Goal for TiS2 (R-3m): find the pressure at which its mean nearest-neighbour distance reaches 2.4142 Å, within 0.0010 Å. We calculate this with BEEF-vdW in VASP 6.6.1. The available settings are limited to 0, 1, 2, 3 and 4 GPa, and the answer must be sought among these.

Run 1 at 0 GPa gives 2.4335 Å. With the value too high and knowing that pressure usually brings the atoms closer together, we step over to 2 GPa. That run gives 2.4197 Å. From a straight line through the two latest results, the target should be near 2.8 GPa. At 3 GPa, the closest option, the result is 2.4135 Å. Close enough to 2.4142 Å, so we're done.

Below is the full list of runs described above, kept in run order.

| pressure (GPa) | mean nearest-neighbour distance (Å) |
|---|---|
| 0 | 2.4335 |
| 2 | 2.4197 |
| 3 | 2.4135 |